VSe2 (single layer): finding the biaxial strain in its plane that gives the wanted mean nearest-neighbour distance

This search looks for the biaxial strain in its plane giving VSe2 (single layer) a mean nearest-neighbour distance of 2.505 Å, with a tolerance of 0.001 Å. Each run is a PBE calculation in VASP. For reference, the available settings are 0, +0.5, +1 and +1.5 %, and no others.

We begin at 0 %, which gives 2.495 Å.

Current result too low. Physically, stretching a crystal usually moves its atoms apart. That points towards +0.5 %, which returns 2.498 Å.

A straight line through the last two runs reaches the target at about +1.67 %. The nearest setting available is +1.5 %, which gives 2.505 Å.

That is within the tolerance of the target, so the search stops here after three runs.

Table of runs below, listed in the order they were carried out.

| strain (%) | mean nearest-neighbour distance (Å) |
|---|---|
| 0 | 2.495 |
| 0.5 | 2.498 |
| 1.5 | 2.505 |